In this example we want to find the strain along [100] under uniaxial stress at which the volume per atom of Zn2CdO3 (Cm) comes to 13.24 Å³, within 0.01 Å³. We answer this with calculations using PBEsol in VASP 6.6.1. Only -1.5, 0, +1.5 and +3 % are available as settings for the runs, and any answer must be chosen from among them.

Our first calculation, at 0 %, yields 13.18 Å³.
Because the current value is too low, we need to push it the other way. Here a basic physical fact helps: stretching a crystal usually gives it more volume. Following it, we choose +1.5 % and obtain 13.24 Å³.
The result lies within the tolerance, which means the search is finished. Reaching 13.24 Å³ took two runs.